The question is at which strain along [100] under uniaxial stress the transverse strain of ScAlIn2N4 (Cm) reaches -0.63 %, within 0.06 %, and WC calculations in SIESTA are used to find it. Keep in mind that the available settings are limited to -2, -1, +1 and +2 %.

A first calculation at +1 % comes out at -0.32 %. Because a crystal that is stretched in one direction usually shrinks across it, a result that is too high points toward +2 %. Running that setting gives -0.63 %. This is close enough to the target of -0.63 %, and the search ends after two runs.